## Finding a crystal with the wanted volume per atom among crystals that contain titanium

Which of 10 crystals that contain titanium has a volume per atom of 14.7 Å³, within 0.2 Å³? We calculate the volume per atom one candidate at a time with SevenNet-l3i5 in SevenNet 0.13.0. We already have the mean atomic mass for all candidates, as listed below.

```
candidate,structure,mean atomic mass (u)
TiPtSi,Pnma,90.3
TiTaAl5Co,P4/mmm,52.8
Sr2TiSnO6,Fm-3m,43.8
TiNiGe,half-Heusler,59.7
HfTiSn2O6,Pmm2,56.0
TiV3O8,Immm,27.4
TiTa2NbC4,Cm,68.8
Ti3WO8,C222,38.0
La2TiZnO6,Fm-3m,48.7
Ti7NbC4,R3m,39.7
```

Among crystals that contain titanium, a higher mean atomic mass has mostly gone with a larger volume per atom in earlier results. We use that to guide the choice.

To start, we calculate TiV3O8 and get 10.4 Å³.

Too low a value calls for a higher mean atomic mass. The candidate TiNiGe, with 59.7 u, is calculated next and gives 14.8 Å³.

This is the crystal we were looking for, so the search stops here.